Which of 9 crystals that contain gold has a maximum zone-centre phonon frequency without LO shift of 375 cm⁻¹, within a tolerance of 10 cm⁻¹? To answer this, the maximum zone-centre phonon frequency without LO shift of individual candidates is calculated in turn with PBE+D3 in CP2K. Values of the volume per atom, obtained in earlier calculations, are available for all candidates and are given below.

| candidate | volume per atom (Å³) |
|---|---|
| LiAu (CsCl type) | 14.04 |
| Li7Au2N3 (R-3m) | 11.44 |
| Ga2Au (antifluorite) | 18.99 |
| Cs2InAuBr6 (Fm-3m) | 34.47 |
| BaAu2Se2 (I4/mmm) | 24.02 |
| RbAu (CsCl type) | 33.61 |
| Li3Au (Fm-3m) | 14.14 |
| SrAuSi3 (I4mm) | 19.06 |
| AuSbSeS (R3m) | 28.36 |

In selecting candidates, use is made of the observation, based on earlier results for crystals that contain gold, that a larger volume per atom is mostly associated with a lower maximum zone-centre phonon frequency without LO shift.

For Cs2InAuBr6, the first crystal considered, the maximum zone-centre phonon frequency without LO shift comes out as 150 cm⁻¹. Since the result falls short of the target, the next candidate is chosen with a smaller volume per atom. This is AuSbSeS, with a volume per atom of 28.36 Å³, and its calculation yields 379 cm⁻¹. The deviation from the target lies within the tolerance. This crystal is accordingly the one sought, found after two runs.